The aim is to find, among 9 crystals of three elements, a crystal whose minimum direct gap is 1.98 eV to within 0.06 eV. Candidates are calculated one after another using WC in FLEUR MaX-R8.1. The crystal structures had been relaxed beforehand with HSE06. Known values of mean atomic mass for the candidates are listed in the following table.

```
candidate          mean atomic mass (u)
Rb2PtCl6 (Fm-3m)                   64.3
AlCuO2 (P6_3/mmc)                  30.6
SrMgO2 (P4/mmm)                    36.0
CaCu2S2 (P-3m1)                    46.3
AlAgSe2 (I-42d)                    73.2
MgGeP2 (I-42d)                     39.7
MgCdSe2 (P-4m2)                    73.7
Ru4Si3Ge (R3)                      70.1
NaGaO2 (R-3m)                      31.2
```

Among crystals of three elements, a higher mean atomic mass has in earlier results mostly gone together with a smaller minimum direct gap. The search makes use of this tendency. For the first candidate, MgGeP2, the minimum direct gap comes out as 1.34 eV. The value lies below the target. Moving to a lower mean atomic mass, the next choice is AlCuO2 (mean atomic mass: 30.6 u), with the result 2.50 eV. A straight line through the last two results puts the target at a mean atomic mass of about 34.7 u. Of the remaining candidates, SrMgO2 comes closest (36.0 u), and it gives 1.97 eV. This is the crystal that was sought, and the search ends here.